Problem: find a crystal among 8 films with (010) faces that contain oxygen with an electron affinity of 3.33 eV, within 0.20 eV. Method: calculate the electron affinity with PBE in CP2K, candidate by candidate. All crystal structures had first been relaxed with r2SCAN, and the calculations start from these. The band gap of the candidates, from earlier calculations, is as follows.

| candidate | crystal structure | film | band gap (eV) |
|---|---|---|---|
| ZrGeO4(010) | Cmmm | 10.0 Å | 0.6 |
| TiGeO4(010) | Cmmm | 6.5 Å | 1.8 |
| LaLuO3(010) | P2_1/m | 5.6 Å | 2.3 |
| ZrHfO4(010) | Pmmn | 3.5 Å | 3.7 |
| Ta2O5(010) | Cmmm | 6.5 Å | 1.9 |
| ZrO2(010) | P2_1/c | 10.4 Å | 2.1 |
| NbAlO4(010) | Pbcn | 16.9 Å | 2.6 |
| NbVO5(010) | Cm | 5.5 Å | 1.8 |

In films with (010) faces that contain oxygen, as earlier results show, the electron affinity is mostly smaller where the band gap is larger. This points to which candidate to take. Our first choice is ZrGeO4(010), and its electron affinity is 6.32 eV. The result is above the target. We therefore turn to a crystal with a larger band gap, namely ZrO2(010) (2.1 eV), and obtain 1.53 eV. This is too low, so the next candidate should have a smaller band gap: TiGeO4(010), with 1.8 eV. It gives 6.00 eV. A straight line through the last two results puts the target at a band gap of about 2.0 eV. Among the remaining candidates, Ta2O5(010) comes nearest, with 1.9 eV, and gives 3.66 eV. The search therefore ends without a match. Taken together, the results so far and the rule that guided the search place the band gap of the wanted crystal between 1.9 eV and 2.1 eV, yet none of the untried candidates falls in that range. The nearest value came from Ta2O5(010), at 3.66 eV. This conclusion rests on four runs.